Finding the share of Sb replaced by Bi that gives Sb2Se3 (single layer) its wanted electron affinity

Calculations with HSE06 in VASP tell us at which share of Sb replaced by Bi the electron affinity of Sb2Se3 (single layer) equals 4.78 eV within 0.01 eV. PBEsol provides the relaxed crystal structures that these calculations start from. Only the settings 0, 16.7, 66.7 and 100 % are available for a run, and the search stays within them.

The search begins at 100 %, which gives 4.88 eV. The search starts at the end of the available range, but the value there is too high. As a result, every remaining candidate lies on one side, and 66.7 % comes next. It yields 4.78 eV. This lies within the tolerance, so the search stops after two runs.